Searching crystals with the cubic perovskite structure for a target longitudinal speed of sound

The longitudinal speed of sound of 8 crystals with the cubic perovskite structure is not yet known. One with 3.7 km/s, within 0.1 km/s, is wanted. They are calculated one at a time with RPBE in SIESTA 5.4.2.

Earlier calculations provide the mean nearest-neighbour distance of every candidate. The table shows them.

| candidate | mean nearest-neighbour distance (Å) |
|---|---|
| ZrGeO3 | 2.2516 |
| RbNiF3 | 2.2691 |
| SrTiO3 | 2.1472 |
| SrZrO3 | 2.2787 |
| ZrSnO3 | 2.2741 |
| CsCdCl3 | 2.9221 |
| RbCdF3 | 2.4630 |
| RbHgF3 | 2.5231 |

The candidates are crystals with the cubic perovskite structure. In earlier results for such crystals, a larger mean nearest-neighbour distance mostly went with a lower longitudinal speed of sound. This rule guides the search.

First comes CsCdCl3, with a longitudinal speed of sound of 3.5 km/s. The result lies below the target. Next is RbHgF3, with a smaller mean nearest-neighbour distance of 2.5231 Å. It gives 3.7 km/s. This crystal matches the target. The search ends after two runs.